## Crystals that contain niobium with a desired Young's modulus

Using UPET with PET-OMat-S, we screen 10 crystals that contain niobium one by one for a Young's modulus of 314.8 GPa within 10.0 GPa. Previously calculated formation energies of the candidates are given below.

| candidate | formation energy (eV/atom) |
|---|---|
| NbW2C3 (P6_3/mmc) | -0.050 |
| TiNb (Cmmm) | 0.039 |
| NbW3CN3 (P3m1) | -0.403 |
| NbCoNiSi2 (I-4m2) | -0.559 |
| Cs3NbAl2Si3 (P-62m) | 0.269 |
| TiNb2CN2 (P-3m1) | -1.081 |
| TiNbCN (I4_1md) | -1.070 |
| Zr2NbCN2 (P3m1) | -1.346 |
| TiTa2NbCo8 (P3m1) | -0.230 |
| NbW (Cmmm) | -0.025 |

Guided by earlier results, in which crystals that contain niobium with a higher formation energy mostly show a lower Young's modulus, the search proceeds accordingly. The first candidate, TiNb, gives 70.3 GPa. The result falls short of the target. Next is TiNbCN, with a lower formation energy of -1.070 eV/atom, which yields 410.3 GPa. From a straight line through the last two points, the target lies at a formation energy near -0.759 eV/atom. We calculate NbCoNiSi2 (-0.559 eV/atom) and obtain 230.3 GPa. No untried candidate has a formation energy between -1.070 eV/atom and -0.559 eV/atom, the interval implied by the results so far and by the rule guiding the search. The search therefore ends without a match. The closest result is 230.3 GPa, for NbCoNiSi2.